Which biaxial strain in the (110) plane gives AlAgTe2 (I-42d) the minimum direct gap we want?

Using HSE06 in VASP, I look for the biaxial strain in the (110) plane at which the minimum direct gap of AlAgTe2 (I-42d) equals 1.984 eV, within 0.007 eV. For the structures themselves I relied on a prior relaxation with r2SCAN. Runs are available at -1.6, -0.8, 0, +0.8 and +1.6 % and at no other setting.

The first calculation is at 0 %. It gives 2.054 eV. The value is above the target. With a single run I cannot tell the direction, so I try +0.8 % next and get 2.019 eV. A straight line through the last two runs reaches the target at about +1.60 %. The nearest setting available is +1.6 %, and it gives 1.983 eV. Close enough: the search finishes here, after three runs in total.